## Search for a given bulk modulus among crystals that contain iodine

The target is a bulk modulus of 28.4 GPa, within 2.0 GPa, among 15 crystals that contain iodine. Each candidate is calculated in turn with PBE, using the unnamed plane-wave code. Below, the formation energy of each candidate is given as found in earlier calculations.

| candidate | structure | formation energy (eV/atom) |
|---|---|---|
| K2CaIN | P4/mmm | −0.5376 |
| Na3LiI4 | R-3m | −1.3503 |
| Ag3SI | R3 | −0.1315 |
| Hf2Sn2PI | P4mm | −0.2798 |
| K3IBr2 | P-3m1 | −1.7506 |
| CaAg2IN | P4/mmm | −0.2136 |
| BaPI | Cc | −0.7976 |
| Na2CaIN | P4/mmm | −0.6148 |
| K3SI | R3 | −1.2248 |
| CuAg3I4 | P-43m | −0.3326 |
| Na3CuI4 | P-43m | −1.0349 |
| Na3SI | Pm-3m | −1.1618 |
| CaCdAg4I2N2 | I4/mmm | 0.0650 |
| Cs2Pb2IBr5 | I4/mmm | −1.3493 |
| Li3SI | R3 | −1.2817 |

Within crystals that contain iodine, earlier results link a higher formation energy to a higher bulk modulus in most cases, which guides the choice of candidates. Hf2Sn2PI comes first. Its bulk modulus is 89.1 GPa. Since the result exceeds the target, Na3LiI4 follows, its formation energy being lower at −1.3503 eV/atom. The result is 16.2 GPa. On a straight line through the previous two results, the target falls at a formation energy of about −1.1711 eV/atom. Next is Na3SI (−1.1618 eV/atom), giving 19.1 GPa. The last two points, taken on a straight line, suggest a formation energy of about −0.5573 eV/atom. The best remaining match is K2CaIN, with −0.5376 eV/atom, and its result is 20.4 GPa. With the result too low, CuAg3I4 is chosen for its higher formation energy of −0.3326 eV/atom. It returns 28.7 GPa. This is the crystal the search was looking for, found after five runs.